### Finding the biaxial strain in the (010) plane that gives CoNi2Cu3P3 (Amm2) a target volume per atom

At which biaxial strain in the (010) plane does the volume per atom of CoNi2Cu3P3 (Amm2) reach 11.545 Å³, within 0.007 Å³? We answer this with vdW-DF-C09 calculations in SIESTA 5.4.2. The choice of setting is limited to -1.5, -1, -0.5 and 0 %.

The first run, at 0 %, gives 11.641 Å³. The last result is too high, and stretching a crystal usually gives it more volume. The next setting is -0.5 %. It yields 11.593 Å³. Drawing a straight line through the last two results gives about -1.00 %. At -1 %, the nearest setting, the result is 11.547 Å³. The target is met within the tolerance, and the search is complete.